Calculations with PBEsol in VASP are used to find the biaxial strain in the (001) plane that brings the volume per atom of KNiF3 (cubic perovskite) to 12.84 Å³ within 0.03 Å³. Only the following settings can be evaluated: -1.5, -0.75, 0, +0.75 and +1.5 %.

The starting point is -0.75 %. The result there is 12.44 Å³. At this stage the result is too low. It is known that stretching a crystal usually gives it more volume. The search therefore moves to +0.75 %, where the value is 12.71 Å³. The linear estimate based on the last two runs is approximately +1.47 %. The closest setting that can be used is +1.5 %, and it yields 12.84 Å³. This is within the tolerance of the target, and the search ends.